Finding the right strain along [100] under uniaxial stress for a chosen volume per atom in CuSe (P4/nmm)

The task is to find the strain along [100] under uniaxial stress at which CuSe (P4/nmm) has a volume per atom of 17.92 Å³, within 0.01 Å³, using PBE+D3(BJ) calculations in VASP 6.6.1. The search is confined to -2.25, -1.5, -0.75 and 0 %, as these are the only settings at which runs can be made.

To begin with, a calculation at −2.25 % yields 17.87 Å³.

The result so far is too low, and physics points the way: stretching a crystal usually gives it more volume. Moving accordingly to −1.5 % gives 17.92 Å³. With that, the target of 17.92 Å³ is met within the tolerance after two runs.